The aim is to find the strain along [0001] under uniaxial stress that brings the minimum optical phonon frequency of YGa2 (P6/mmm) to 46.22 cm⁻¹, to within 0.90 cm⁻¹. Each run is a calculation with MACE-MPA-0 in MACE. Calculations are available only at -3, -1.5, 0, +1.5 and +3 %.

At 0 %, the first calculation gives 39.04 cm⁻¹. This is below the target. One run does not show which way to go, so a second run is made at -1.5 %. It gives 42.83 cm⁻¹. A straight line through the last two runs reaches the target at about -2.8 %. The nearest available setting is -3 %, which gives 45.83 cm⁻¹. The result is within the tolerance, and with that the search is complete after three runs.